# Target in-plane stress for Cd4TeSe2S (P3m1) through adjustment of the biaxial strain in the (0001) plane

This section describes a search: at which biaxial strain in the (0001) plane does the in-plane stress of Cd4TeSe2S (P3m1) come to −1.08 GPa, within 0.10 GPa? The calculations were done with PBE, using GPAW 26.7.0. The choice is limited to -1.5, -0.75, +0.75 and +1.5 %. Runs at other settings are not possible.

Our starting point is +0.75 %, which gives 0.55 GPa. The result so far is too high, and more stretching needs more tensile stress. On that basis the search continues with −0.75 %, which returns −0.57 GPa. A straight line through the last two runs reaches the target at about −1.43 %. The nearest available setting is −1.5 %, which gives −1.15 GPa. With this result inside the tolerance, the search is complete. It took three runs in total.